At which share of As replaced by P does the transverse speed of sound of GaAs (zinc blende) come to 3.18 km/s, to within 0.01 km/s? This question is addressed through MACE-MPA-0 calculations carried out in MACE. Runs are possible at 0, 25, 50, 75 and 100 % and at no other settings.

The initial run was made at 75 % and produced 3.14 km/s. To determine the direction of change, given that the value is too low, a second run was made at 50 %. It produced 3.01 km/s. The last step went in the wrong direction, so the next run was made on the other side, at 100 %. It gave 3.21 km/s. The search ends without a setting that satisfies the tolerance. The target of 3.18 km/s falls between the results for the adjacent settings 75 % and 100 %, and both remain outside the tolerance. Of these, 100 % comes closest, giving 3.21 km/s. A straight line between the two results would reach the target at about 89 %.